**Matching a required volume per atom of ZnS (P6_3mc) through the biaxial strain in the (0001) plane**

For ZnS (P6_3mc), the biaxial strain in the (0001) plane was varied to bring the volume per atom to 20.37 Å³, within 0.03 Å³. Each run was a Stillinger-Weber calculation in LAMMPS. Because runs were possible at 0, +1.2, +2.4 and +3.6 % only, the search was restricted to this set of settings.

The first setting tried was 0 %, and the result was 19.75 Å³. At this point the value was too low. From physics, stretching a crystal usually gives it more volume. Following this, +1.2 % was run next and gave 19.96 Å³. A linear estimate from the last two runs put the target at about +3.5 %. The closest setting available was +3.6 %, and the run there gave 20.39 Å³. This was within the tolerance of the target, so the search ended.

All the runs described above are listed in the table below, in the order in which they were carried out.

| strain (%) | volume per atom (Å³) |
|---|---|
| 0 | 19.75 |
| 1.2 | 19.96 |
| 3.6 | 20.39 |